This search looks among 12 crystals of space group P4/mmm that contain ruthenium for an elastic constant C13 of 167.31 GPa, within 4.00 GPa, calculating one candidate at a time with PBEsol in VASP.

The table below lists the formation energy of each candidate, taken from earlier calculations.

| candidate | formation energy (eV/atom) |
|---|---|
| TaRhRu2 | -0.33 |
| TaCo2Ru | -0.23 |
| TiTa3Ru2 | -0.27 |
| TiNbAl2Ru4 | -0.70 |
| NbRu | -0.18 |
| Co2RuSi3 | -0.58 |
| Al2RhRu | -0.90 |
| NbRu2Mo | -0.01 |
| TaNb2Ru3 | -0.23 |
| TaAl2Ru3 | -0.65 |
| Al2CoRu | -0.62 |
| CuRu3 | 0.24 |

Among crystals of space group P4/mmm that contain ruthenium, a higher formation energy has mostly gone with a higher elastic constant C13 in earlier results. The search uses this as a guide.

1. Al2CoRu is the first candidate. Its elastic constant C13 is 143.42 GPa.
2. TaRhRu2 follows, as its formation energy of -0.33 eV/atom is higher and the last result was too low. The result is 239.85 GPa.
3. From a linear estimate through the last two results, the target lies near a formation energy of -0.55 eV/atom. The closest remaining candidate is Co2RuSi3, at -0.58 eV/atom, giving 163.76 GPa.

This matches the target of 167.31 GPa within the tolerance, and after three runs the crystal sought has been found.